One of 9 crystals that contain hafnium is to be found whose maximum zone-centre phonon frequency without LO shift is 676.0 cm⁻¹, to within 20.0 cm⁻¹. r2SCAN+D3(BJ)-ATM calculations in the unnamed code treat one candidate at a time. Each candidate's mean nearest-neighbour distance, as found in earlier calculations, is given in the table.

```
candidate	structure	mean nearest-neighbour distance (Å)
HfTiN2	Pmmn	2.172
HfSeS	P3m1	2.585
HfS2	P2_1/c	2.532
Hf3Ge3N8	Imm2	1.960
Sr2HfSnO6	Fm-3m	2.204
ZrHf2S6	C2/m	2.544
HfTiO4	I4_1md	1.967
HfS2	CdI2 type	2.542
Sr2HfGeO6	Fm-3m	2.085
```

The choice uses a trend from earlier results for crystals that contain hafnium: where the mean nearest-neighbour distance is larger, the maximum zone-centre phonon frequency without LO shift is mostly lower. Starting with HfTiO4, the calculation gives 818.7 cm⁻¹. Too high, so next a crystal with a larger mean nearest-neighbour distance: HfTiN2, at 2.172 Å. It gives 687.8 cm⁻¹. This crystal meets the target 676.0 cm⁻¹, and the search ends.